Finding the strain along [001] under uniaxial stress that gives PbGeO3 (cubic perovskite) its wanted density

Calculations with PBEsol+D3 in GPAW tell us at which strain along [001] under uniaxial stress the density of PbGeO3 (cubic perovskite) equals 9.587 g/cm³ within 0.008 g/cm³. Only the settings -2, -1, 0, +1 and +2 % are available for a run, and the search stays within them.

At 0 %, the first calculation yields 9.673 g/cm³. The current result is too high. Since stretching a crystal usually lowers its density, the next run moves to +2 %, which gives 9.590 g/cm³. The search ends here, since the result matches 9.587 g/cm³ within the tolerance.